Using PET-OMAD-S in UPET, we calculate the surface energy of HfSi2 (Cmcm) at several settings of the thickness of a film with (110) faces, looking for the one that gives 1.985 J/m² within 0.001 J/m². Runs are available at 3.6, 7.1, 10.7 and 14.3 Å and at no other settings.

A first calculation at 14.3 Å yields 1.983 J/m². The value from the first run, made at the end of the range, is too low. The remaining settings all lie on one side, so 7.1 Å comes next. It yields 2.007 J/m². Now the target is bracketed by 7.1 Å and 14.3 Å. A run at 10.7 Å, between the two, gives 1.985 J/m². That result is close enough to 1.985 J/m², and we can stop.